# Selection of a crystal with a required elastic constant C11 from crystals with the rock-salt structure

Which of 9 crystals with the rock-salt structure has an elastic constant C11 of 436.96 GPa, to within 10.00 GPa? Candidates are calculated one after another with PBEsol in VASP 6.6.1. The table below shows the mean nearest-neighbour distance of each candidate, as obtained in earlier calculations.

\begin{tabular}{lr}
\hline
candidate & mean nearest-neighbour distance (Å) \\
\hline
CsI & 3.8231 \\
EuTe & 3.1858 \\
EuS & 2.8567 \\
MnSe & 2.6174 \\
AgCl & 2.7224 \\
CdS & 2.7027 \\
BN & 1.7418 \\
EuSe & 2.9806 \\
EuO & 2.4811 \\
\hline
\end{tabular}

For crystals with the rock-salt structure, previous results show a tendency for the elastic constant C11 to be lower where the mean nearest-neighbour distance is larger. This is used to guide the search.

The search begins with MnSe, for which the calculated elastic constant C11 is 134.64 GPa.

This lies below the target. With its smaller mean nearest-neighbour distance of 1.7418 Å, BN is calculated next and gives 577.26 GPa.

Too high, so EuO is tried next, with a larger mean nearest-neighbour distance of 2.4811 Å. Its result is 244.75 GPa.

The search ends here without a match. Judging by the results obtained so far and by the rule that guided the search, the crystal sought should have a mean nearest-neighbour distance between 1.7418 Å and 2.4811 Å, yet none of the candidates not yet computed falls within that interval. The closest value found was that of BN, at 577.26 GPa.